This protocol describes a search through 12 crystals of space group P6_3mc for a volume per atom of 12.011 Å³, within 0.800 Å³. The candidates are calculated one by one with UPET 0.3.1 at the PET-MAD-S 1.6+D3(BJ) level.

For every candidate, the mean atomic mass is known beforehand. It is given in the following table.

| candidate | mean atomic mass (u) |
|---|---|
| K5AuAsP | 62.3 |
| Al2InN3 | 35.1 |
| ZnSe | 72.2 |
| CaAlSbO | 51.2 |
| K5AuBiP | 79.1 |
| GaSe | 74.3 |
| AlSe | 53.0 |
| WTeSe | 130.1 |
| ZnO | 40.7 |
| GaTe | 98.7 |
| SnO2 | 50.2 |
| Ta3SeI7 | 137.3 |

Previous results for crystals of space group P6_3mc suggest a rule we can use here: a higher mean atomic mass mostly comes with a larger volume per atom. We pick candidates accordingly.

The first calculation, for GaSe, gives 24.396 Å³. That is too high, so a crystal with a lower mean atomic mass is next: ZnO, with a mean atomic mass of 40.7 u. It gives 11.674 Å³. The search is complete: this is the crystal we were after, found after two runs.